We search 14 crystals of space group R-3m that contain antimony for a maximum zone-centre phonon frequency without LO shift of 140.8 cm⁻¹. The tolerance is 8.0 cm⁻¹. Candidates are calculated one after the other with PET-OMAD-S in UPET 0.3.1.

For each candidate, the known mean atomic mass is given below.

| candidate | mean atomic mass (u) |
|---|---|
| Sb | 121.76 |
| Mg4TlSb | 70.56 |
| Mg4GaSb | 48.12 |
| Ag2Sb | 112.50 |
| InSbTe2 | 122.94 |
| Sb4C3 | 74.72 |
| GaAlSb2 | 85.06 |
| GaInSb2 | 107.02 |
| AlIn4Sb4As | 104.82 |
| Al2SbP | 51.67 |
| Bi3Sb2Te5 | 150.85 |
| K3Cu3Sb2 | 68.93 |
| Mg4ZnSb | 47.39 |
| In2SbP | 95.59 |

This trend holds for crystals of space group R-3m that contain antimony in earlier results: a higher mean atomic mass mostly means a lower maximum zone-centre phonon frequency without LO shift. It guides the next choice.

1. A first calculation, for AlIn4Sb4As, gives 178.4 cm⁻¹.
2. This is too high, so a crystal with a higher mean atomic mass is next: Ag2Sb, with 112.50 u. It gives 152.0 cm⁻¹.
3. Linear estimate: a mean atomic mass of about 115.76 u. Nearest remaining candidate: Sb, at 121.76 u. Result: 135.5 cm⁻¹.

It meets the target within the tolerance. The search ends after three runs.